Among 14 crystals that contain selenium, one with a Young's modulus of 44.92 GPa within 0.90 GPa is sought. SevenNet-0 calculations in SevenNet 0.13.0, one candidate at a time. Known volumes per atom of the candidates, taken from earlier calculations, are listed below.

```
candidate,volume per atom (Å³)
ZnSnTeSe (R3m),28.466
Al2Se2S (Cm),24.656
ZnCd3TeSe3 (R3m),29.745
Zn2HgTe2Se (P3m1),29.826
Mg6Te3SeS2 (Cm),28.892
MgGa2Te2Se2 (C2),29.264
Cd7HgSe8 (Cm),30.108
AlGaCdSe4 (I-4),26.905
Mg6TeSeS4 (P3m1),25.413
MgZn2Cd3Se2S4 (P3m1),24.868
MgZn3Se4 (R3m),24.449
MgCd3Se2S2 (Amm2),27.266
Ga2CuPSe2 (I-4m2),21.928
Cd2SnTe2Se (Imm2),28.329
```

The search is guided by earlier results for crystals that contain selenium: where the volume per atom is larger, the Young's modulus is mostly lower.

Candidate 1 is Zn2HgTe2Se, with a Young's modulus of 35.57 GPa. Since the result falls short, the next pick has a smaller volume per atom: AlGaCdSe4 at 26.905 Å³, yielding 39.13 GPa. A straight line through the last two results gives a volume per atom of about 22.154 Å³. The nearest candidate left, Ga2CuPSe2 with 21.928 Å³, gives 61.86 GPa. Linear estimate: volume per atom of about 25.637 Å³. Closest remaining candidate Mg6TeSeS4 (25.413 Å³) gives 43.31 GPa. The last two results, joined linearly, point to a volume per atom of about 25.111 Å³. Of those left, MgZn2Cd3Se2S4 is closest (24.868 Å³). Result 45.04 GPa. Match found after five runs: this crystal meets 44.92 GPa within tolerance.